At what pressure does Nb2AsP (Pc) reach a lattice parameter b of 4.74 Å, within 0.01 Å? I worked it out with PBE calculations in VASP. Runs are only possible at 0, 3, 6 and 12 GPa, so I'll stick to those.

I started at 6 GPa and got 4.78 Å.

The current value is too high. I went to 12 GPa because pressure usually shortens the lattice parameters, and that run returned 4.74 Å. With 4.74 Å at 12 GPa, the target of 4.74 Å is met after two runs.